Matching a wanted Fermi velocity within a set of crystals of space group P-4m2

Here we have 10 crystals of space group P-4m2. We want one whose Fermi velocity is 3.2 ×10⁵ m/s, give or take 0.2 ×10⁵ m/s. The runs use PBE in FLEUR, one candidate at a time. The atomic positions and cells had been relaxed with PBEsol before these runs. Each candidate's mean atomic mass is known in advance. It is listed below.

```
candidate  mean atomic mass (u)
TiAlN2                     25.7
CdCoO2                     50.8
WSiC2                      59.0
TiTaC2                     63.2
TlNiSb2                   126.6
ZnCuO2                     40.2
MgCoTe2                    84.6
GaTlBi2                   173.0
TaNbC2                     74.5
SiPb3                     162.4
```

We choose the next candidate with a rule from earlier results. For crystals of space group P-4m2, the Fermi velocity is mostly higher when the mean atomic mass is higher.

The first candidate is TiTaC2. Its Fermi velocity comes out as 5.5 ×10⁵ m/s. This lies above the target. So we move to a lower mean atomic mass. TiAlN2 has 25.7 u and gives 3.1 ×10⁵ m/s. The result is close enough to 3.2 ×10⁵ m/s, and the search stops here.